Tuning the lattice parameter c of ZrHf7C8 (C2/m) by varying the pressure

The aim was a lattice parameter c of 9.3261 Å for ZrHf7C8 (C2/m), within 0.0060 Å, by varying the pressure. Calculations used PBE in GPAW. Only 0, 2.5, 5 and 10 GPa are available as settings for the runs.

Starting at 10 GPa, we obtain 9.2090 Å. It is known that pressure usually shortens the lattice parameters. The result so far was too low, so the next setting was 5 GPa. This gave 9.2666 Å. The linear estimate is -0.2 GPa. The nearest setting we can use is 0 GPa. It gives 9.3292 Å. The target was 9.3261 Å, and this result is within the tolerance. The search ended after three runs.

The table summarizes the runs described above in chronological order.

| pressure (GPa) | c (Å) |
|---|---|
| 10 | 9.2090 |
| 5 | 9.2666 |
| 0 | 9.3292 |